Among 10 crystals that contain aluminium, the question is which has an elastic constant C11 of 243.6 GPa, within 6.0 GPa. To answer it, candidates are calculated in turn with PBEsol in VASP 6.6.1.

Earlier calculations give the formation energy for every candidate, as listed below.

```
candidate   structure  formation energy (eV/atom)
Al4SbAs2P       P-42m                      -0.349
GaAlSb2         I-42d                      -0.113
HfTaAlC         P-6m2                      -0.679
AlInSbP           R3m                      -0.187
AlGaB2As4       P-42m                      -0.001
Al2Ga3InP6       P3m1                      -0.407
Al2Ga2Sb3P      P-4m2                      -0.133
AlGa3P4           R3m                      -0.446
AlIn2Sb3        P-3m1                       0.013
TaAl3Rh2         P4mm                      -0.668
```

Within crystals that contain aluminium, the elastic constant C11 has mostly been lower where the formation energy is higher, according to earlier results. This rule, limited to crystals that contain aluminium, steers the choice of candidates. We begin with Al2Ga3InP6. Its elastic constant C11 comes out as 145.8 GPa. The value is too low. A lower formation energy should help, so HfTaAlC (-0.679 eV/atom) is next. Its result is 338.1 GPa. That is too high, so the next candidate has a higher formation energy: AlGa3P4, with -0.446 eV/atom. It gives 163.1 GPa. That is too low, so the next candidate has a lower formation energy: TaAl3Rh2, with -0.668 eV/atom. It gives 242.7 GPa. The search ends with this crystal, after four runs.